For HgCdSe2 (P-4m2), the aim was to find the pressure at which the lattice parameter c reaches 6.03 Å, to within 0.01 Å. The calculations were made with PBEsol in CP2K. Please keep in mind that the runs are restricted to 0, 1, 2, 3 and 4 GPa.

A first run at 0 GPa gave a value of 6.14 Å.

It is known that pressure usually shortens the lattice parameters. As the value was too high, the next run used 2 GPa, and the result was 6.06 Å.

On a straight line through the two latest runs, the target falls at about 2.7 GPa. The run at 3 GPa, the closest available, gave 6.03 Å.

With this result the target is met within the tolerance, after three runs.